Here we search 9 films with (001) faces for an ionisation energy of 7.199 eV, allowing 0.080 eV. The calculations use LDA in Quantum ESPRESSO 7.5 and treat one candidate at a time. Earlier calculations provide the band gap of every candidate, which we collect here.

\begin{tabular}{lrrr}
\hline
candidate & crystal structure & film & band gap (eV) \\
\hline
NaF(001) & rock salt & 6.8 Å & 5.92 \\
PdAs2(001) & Pa-3 & 6.0 Å & 0.15 \\
MgO(001) & – & 8 Å, Mg at the surface & 3.73 \\
RuP4(001) & P-1 & 11.6 Å & 0.16 \\
LiF(001) & rock salt & 13.7 Å & 7.18 \\
Ti3O5(001) & Cmcm & 4.9 Å & 0.71 \\
TaNO(001) & P2\_1/c & 5.1 Å & 1.87 \\
AlGaInN3(001) & P2\_1 & 14.6 Å & 1.70 \\
RbAgF2(001) & – & 11 Å, Ag at the surface & 1.65 \\
\hline
\end{tabular}

To choose among the candidates, we use a trend seen in earlier results for films with (001) faces: those with a larger band gap mostly show a higher ionisation energy.

We start the search with RuP4(001) and obtain 5.191 eV. Since the value is too low, the next candidate should have a larger band gap. We take NaF(001), with 5.92 eV, which gives 7.174 eV. Since this falls within the tolerance, this crystal is the answer, found after two runs.